Screening single layers for a target electron affinity

We are given 13 single layers and wish to find one whose electron affinity lies within 0.1 eV of 3.1 eV. The electron affinity is computed for a single candidate at a time, with PBE0@PBE in GPAW. The crystal structures had been relaxed beforehand with PBE+D3(BJ). The table below gives the band gap of each candidate, taken from earlier calculations.

```
candidate   band gap (eV)
In8Te2Se5S          2.929
Bi3SbTe6            1.958
BiSbTeSe2           1.992
AlOF                8.232
Sn2BrN              1.452
Sb2S3               2.444
WMoTe4              2.315
ZrHf3Se4S4          2.211
ZrHfS4              2.747
BiSbBr6             4.007
ZrHf2S6             2.731
GaSBr               3.008
CdCl2               6.027
```

Among single layers, a larger band gap has mostly gone with a smaller electron affinity in earlier results, and this guides which candidate to try.

Take ZrHfS4 first. Its calculated electron affinity is 4.5 eV.

The result is above the target. The next candidate should have a larger band gap, and CdCl2, at 6.027 eV, gives 3.3 eV.

Too high, so a larger band gap is wanted. We take AlOF (8.232 eV), which yields 1.4 eV.

The search closes without a result. Both the rule used to choose candidates and the values computed so far point to a band gap in the interval from 6.027 eV to 8.232 eV, and no candidate left untested lies in it. Of the crystals examined, CdCl2 came closest, at 3.3 eV.